At which share of In replaced by Al does the lattice parameter a of GaIn3AsP3 (Cm) reach 3.971 Å, within 0.010 Å? Calculations with PET-OMat-S in UPET answer this. The settings available for runs are 0, 33.3, 50, 83.3 and 100 %, and no others.

We start at 33.3 %. The result is 4.087 Å. This lies above the target. A second run at 50 % should show which way to go. It yields 4.046 Å. By a linear estimate, the target lies at about 81 %. The next run is at 83.3 %, the nearest available setting. It yields 3.966 Å. This falls within the tolerance of the target value, 3.971 Å. The search ends after three runs.